## Finding which of the films that contain potassium reach a wanted ionisation energy

Among 12 films that contain potassium, a crystal with an ionisation energy of 4.609 eV is sought, with a tolerance of 0.200 eV. Each candidate is calculated in turn, using HSE06@PBE in GPAW. Each crystal structure had first been relaxed using PBEsol. For each candidate, the band gap is available from earlier calculations. The table that follows gives these values.

```json
[
  {"candidate": "K4PdPt(11-20)", "crystal structure": "R-3m", "film": "8.0 Å", "band gap (eV)": 1.1},
  {"candidate": "KInI2(010)", "crystal structure": "–", "film": "12 Å, K at the surface", "band gap (eV)": 1.8},
  {"candidate": "RbKPtC2(11-20)", "crystal structure": "–", "film": "10 Å, Rb at the surface", "band gap (eV)": 1.6},
  {"candidate": "K3Se2Cl3O7(010)", "crystal structure": "–", "film": "8 Å, Se at the surface", "band gap (eV)": 3.5},
  {"candidate": "RbKCl2(110)", "crystal structure": "–", "film": "9 Å, Rb at the surface", "band gap (eV)": 5.6},
  {"candidate": "KBrO4(001)", "crystal structure": "I4_1/a", "film": "13.0 Å", "band gap (eV)": 5.2},
  {"candidate": "K4ZnP2(11-20)", "crystal structure": "R-3m", "film": "11.2 Å", "band gap (eV)": 1.2},
  {"candidate": "KIO3(010)", "crystal structure": "P2_1/m", "film": "12.7 Å", "band gap (eV)": 4.7},
  {"candidate": "K2Na4S3(111)", "crystal structure": "–", "film": "11 Å, K at the surface", "band gap (eV)": 2.2},
  {"candidate": "K2PtH4(100)", "crystal structure": "I4/mmm", "film": "8.5 Å", "band gap (eV)": 3.8},
  {"candidate": "K4TeSe(11-20)", "crystal structure": "R-3m", "film": "11.1 Å", "band gap (eV)": 2.5},
  {"candidate": "KNa3O2(111)", "crystal structure": "–", "film": "13 Å, K at the surface", "band gap (eV)": 1.8}
]
```

Among films that contain potassium, a larger band gap mostly goes with a higher ionisation energy, as earlier results show. The search uses this to choose the next candidate.

1. The first candidate is KBrO4(001). Its ionisation energy comes out as 8.995 eV.
2. Since the result is too high, KInI2(010) is chosen next for its smaller band gap of 1.8 eV. It yields 3.714 eV.
3. A straight line through the last two results puts the target at a band gap of about 2.4 eV. Of the crystals left, K4TeSe(11-20) comes nearest (2.5 eV) and gives 4.284 eV.
4. Being below the target, this calls for a candidate with a larger band gap. K3Se2Cl3O7(010), at 3.5 eV, gives 6.475 eV.

The four runs did not yield a crystal that meets the target of 4.609 eV. On the basis of the results and the search rule, such a crystal would have a band gap between 2.5 eV and 3.5 eV. There is no remaining candidate in that range. The closest value obtained was 4.284 eV, for K4TeSe(11-20).